At what biaxial strain in the (100) plane does the density of TeSe2 (C2/m) come to 5.354 g/cm³, within a tolerance of 0.030 g/cm³? Calculations with LDA in SIESTA are used to find out. Calculations for this entry are available only at -4.5, -3, -1.5 and 0 %.

The opening run is made at 0 % and comes out at 5.066 g/cm³. The value so far is too low, and since stretching a crystal usually lowers its density, the next setting to try is −3 %, which gives 5.271 g/cm³. Taking a straight line through the previous two runs, the target falls at about −4.2 %, and the closest setting that can be used, −4.5 %, produces 5.405 g/cm³. Although −4.5 % and −3 % are adjacent settings whose results enclose the target of 5.354 g/cm³, neither falls within the tolerance, so the search finds no match. Of the two, −4.5 % comes closest at 5.405 g/cm³. A linear interpolation between them suggests the target would be reached near −3.9 %.